### Searching crystals of three elements for a given elastic constant C12

To find which of 9 crystals of three elements reaches an elastic constant C12 of 95.1 GPa (within 7.0 GPa), I calculated candidates one after the other using PBEsol in the unnamed plane-wave code. The table below collects the volume per atom of the candidates from earlier calculations.

| candidate | structure | volume per atom (Å³) |
|---|---|---|
| Cd5Te4Se | I4/mmm | 26.111 |
| In2GeTe | I-42d | 32.252 |
| NbWC | P4/nmm | 12.870 |
| ZnMoN2 | P6_3/mmc | 9.646 |
| ZrSn3Se8 | R-3m | 26.168 |
| Ni3Sn2P2 | R-3m | 15.139 |
| NbPbO3 | cubic perovskite | 13.176 |
| SnPb3O6 | R-3 | 14.418 |
| MnFeNi | P3m1 | 10.179 |

For crystals of three elements, previous results suggest that the volume per atom and the elastic constant C12 mostly move in opposite directions. Candidates with a larger volume per atom should therefore have a lower elastic constant C12, and I chose on that basis.

1. In2GeTe came first and gave 34.2 GPa.
2. Since the result was too low, I moved to a crystal with a smaller volume per atom, Cd5Te4Se (26.111 Å³), and got 53.2 GPa.
3. Going by a straight line through the last two results, a volume per atom of about 12.568 Å³ should hit the target. That made NbWC, with 12.870 Å³, the next choice, and it gave 197.6 GPa.
4. Since the result was too high, I moved to a crystal with a larger volume per atom, Ni3Sn2P2 (15.139 Å³), and got 95.4 GPa.

That puts it within the tolerance, so I stopped the search with this crystal.